**Sifting through crystals of space group I-42m in pursuit of a given mean nearest-neighbour distance**

Which of 17 crystals of space group I-42m has a mean nearest-neighbour distance of 2.08 Å, to within 0.03 Å? To find out, the mean nearest-neighbour distance is calculated for one candidate at a time with WC in SIESTA 5.4.2. The mean atomic mass of each candidate is already known, and is listed below.

```
candidate,mean atomic mass (u)
Hf2TiSnO8,54
BaSrZr2O6,50
KScRu2O6,38
Cu2ZnSnSe4,78
Cu2HgGeS4,66
Zn3BeO4,34
BeCo3O4,31
ZnAu2SiS4,77
HfZnAu2S4,96
Zr3HfO8,48
Au2HgSiSe4,117
MgZn2CdO4,41
K3TaO8,36
LiScRu2O6,35
ZnAu2SnS4,88
ZrHf3O8,63
BeCd3O4,51
```

Previous results for crystals of space group I-42m suggest a useful rule: where the mean atomic mass is higher, the mean nearest-neighbour distance is mostly larger too. The search makes use of this. The first candidate is MgZn2CdO4, with a mean nearest-neighbour distance of 2.01 Å. Since the value is below the target, a crystal with a higher mean atomic mass comes next. BaSrZr2O6, whose mean atomic mass is 50 u, yields 2.22 Å. A linear estimate from the two latest results places the target at about 44 u in mean atomic mass. Zr3HfO8, at 48 u, is the closest remaining candidate, giving 2.08 Å. With that result, the search has found its crystal, after three runs.